**Search among crystals that contain strontium for a target mean nearest-neighbour distance**

Calculations with PBEsol in VASP are run on 14 crystals that contain strontium, one after the other, until one has a mean nearest-neighbour distance of 2.712 Å within 0.040 Å.

The mean atomic mass of each candidate is already known. It is listed below.

\begin{tabular}{lrr}
\hline
candidate & structure & mean atomic mass (u) \\
\hline
Sr2TaAlTe6 & C2/m & 114.9 \\
Sr2MgWSe6 & I4/m & 85.7 \\
SrYCo4C4 & F222 & 46.0 \\
SrS & rock salt & 59.8 \\
BaSrNF & R3m & 64.5 \\
SrPbO3 & cubic perovskite & 68.6 \\
BaSr3Sn4O12 & Pmm2 & 53.4 \\
SrCa2Te3 & C2/m & 91.8 \\
SrPd2As2 & Fmmm & 90.1 \\
SrHfSb2Se2 & P4mm & 111.3 \\
BaSrF4 & P4/mmm & 50.2 \\
Na4SrCaV8O24 & P422 & 26.6 \\
SrCu2Se2 & I4/mmm & 74.5 \\
SrSbNO2 & I4/mcm & 51.1 \\
\hline
\end{tabular}

The choice is guided by earlier results for crystals that contain strontium. In these, the mean nearest-neighbour distance is mostly larger where the mean atomic mass is higher.

The first candidate is SrSbNO2. Its mean nearest-neighbour distance comes out at 2.141 Å. The value is below the target, so we pick a higher mean atomic mass. SrPd2As2 has 90.1 u and gives 2.688 Å. This crystal is the one that was looked for.